The aim is to find the pressure at which the change in volume per atom of Sr3HfTi2O9 (P4/mmm) equals −2.1 % to within 0.3 %. Calculations were performed with PBE in the unnamed code. Calculations are available only at 4, 8, 12 and 16 GPa.

The first run, at 16 GPa, gives −7.8 %. An end setting was used first and its value is too low. Only one side is left to search, and 8 GPa comes next, with −4.3 %. A linear estimate based on the last two runs gives about 3.0 GPa. Of the available settings, 4 GPa is closest. It yields −2.3 %. This is within the tolerance, and the search ends after three runs.